The question is which biaxial strain in the (001) plane gives SrCl2 (fluorite) a birefringence of 0.0061, with a tolerance of 0.0006. PBE calculations in the unnamed code settle it. The available settings are -2, -1, 0, +1 and +2 %. No other setting can be run.

Starting at +2 %, the result is -0.0053. The opening run, at the extreme setting, gave a value below the target. That leaves settings on a single side, and +1 % came next, with a result of -0.0027. A straight line through the last two runs reaches the target at about -2.4 %. The nearest available setting, -2 %, gives 0.0058. This is within the tolerance. The search is complete after three runs.